Finding the pressure that gives AlB5N6 (P3m1) a target maximum zone-centre phonon frequency without LO shift

To find the pressure that brings the maximum zone-centre phonon frequency without LO shift of AlB5N6 (P3m1) to 1255 cm⁻¹ (within 1 cm⁻¹), I ran a series of PBEsol calculations with VASP 6.6.1. For this one, runs can be done at 0, 3, 6 and 9 GPa and nowhere in between.

The first run, at 0 GPa, gives 1245 cm⁻¹. The first run already used the setting at the end of the range, and the value came out too low. That leaves only the settings on one side to try, so the next run was 6 GPa. It gave 1264 cm⁻¹. The linear estimate through the last two runs is about 3.2 GPa. Running the nearest setting, 3 GPa, gives 1255 cm⁻¹. That meets the target within the tolerance, and the search ends here.